To find the biaxial strain in the (100) plane at which Na2CoGeO4 (Pmn2_1) has a volume per atom of 13.624 Å³ (within 0.040 Å³), I ran SevenNet-l3i5 calculations in SevenNet 0.13.0. Only -2, -1, 0, +1 and +2 % are available as settings for the runs.

A first calculation at 0 % returns 13.816 Å³. So far the value is too high. The next setting follows from the fact that stretching a crystal usually gives it more volume, which points to -2 %. Its result is 13.473 Å³.

A linear estimate from the last two points puts the target near -1.1 %. The closest setting that can be run is -1 %, and it gives 13.640 Å³. With this result inside the tolerance, the search is complete after three runs.